My target is a mean nearest-neighbour distance of 2.5208 Å for ZrTi3Si4 (P2_1/m), with a tolerance of 0.0009 Å. I vary the strain along [010] under uniaxial stress and calculate each setting with r2SCAN in VASP 6.6.1. I have set up calculations at 0, +0.75, +1.5 and +2.25 % only. Settings between these values are not possible.

I started at 0 %, which gives 2.5027 Å. The value so far was too low. Since stretching a crystal usually moves its atoms apart, I moved to +1.5 %, on the side this points to, and obtained 2.5146 Å. From a straight line through the two most recent points, the target should be near +2.28 %. Running at +2.25 %, the closest available setting, gives 2.5204 Å. Since this is within the tolerance, no further runs were needed.